Which of 12 crystals of space group P2_1/m has a minimum direct gap of 5.2 eV, within 0.2 eV? To answer this, the minimum direct gap is computed with rVV10, using VASP, for one candidate at a time. Each candidate's mean atomic mass is known beforehand and appears in the following table.

| candidate | mean atomic mass (u) |
|---|---|
| ZrS3 | 46.9 |
| GeH9C3I | 17.5 |
| CrMoO6 | 30.5 |
| GeH9C3Cl | 10.9 |
| ZnSnO2 | 54.0 |
| SiH9C3Cl | 7.8 |
| SnSeS | 76.6 |
| PbH9C3I | 27.1 |
| PbSeO3 | 66.8 |
| WMoTeS3 | 83.9 |
| WMoO6 | 47.0 |
| TiS3 | 36.0 |

The choice is guided by earlier results for crystals of space group P2_1/m, in which a higher mean atomic mass was mostly accompanied by a smaller minimum direct gap. The first calculation is made for CrMoO6 and yields 1.6 eV. Since the result is below the target, a crystal with a lower mean atomic mass is chosen next. This is SiH9C3Cl, whose mean atomic mass is 7.8 u, and its result is 5.6 eV. The last two results, joined by a straight line, indicate a mean atomic mass of about 10.1 u. The next candidate is therefore GeH9C3Cl, whose mean atomic mass of 10.9 u is closest, and the calculation gives 5.1 eV. This crystal meets the target of 5.2 eV within the tolerance, and the search ends after three runs.